The target is a band gap of 2.9 eV, with a tolerance of 0.1 eV. We compute candidates from 10 crystals that contain germanium one after the other, using LDA in FLEUR MaX-R8.1. The structures come from a prior relaxation with r2SCAN. Each candidate comes with a known mean atomic mass, as listed here:

```
candidate           mean atomic mass (u)
Ti2Si3Ge (Aem2)                       42
ZrHf3Si3Ge (Pm)                       98
YTaSiGe (Pmc2_1)                      93
ZrSi2GeO8 (C2/m)                      29
GeSb2Te2Se2 (R-3m)                   104
RuGe2 (I4/mcm)                        82
SiGe (P-6m2)                          50
SiGeSn2O8 (C2/m)                      39
HfGeO4 (P-4m2)                        53
GeC (P6_3mc)                          42
```

Among crystals that contain germanium, a higher mean atomic mass has mostly gone together with a smaller band gap in earlier results, and the search makes use of this.

1. The search opens with SiGeSn2O8. Its band gap is 1.5 eV.
2. The result lies below the target. We move to a lower mean atomic mass and choose ZrSi2GeO8 (29 u), which yields 2.9 eV.

The result lies within the tolerance. We take this crystal as the answer and end the search.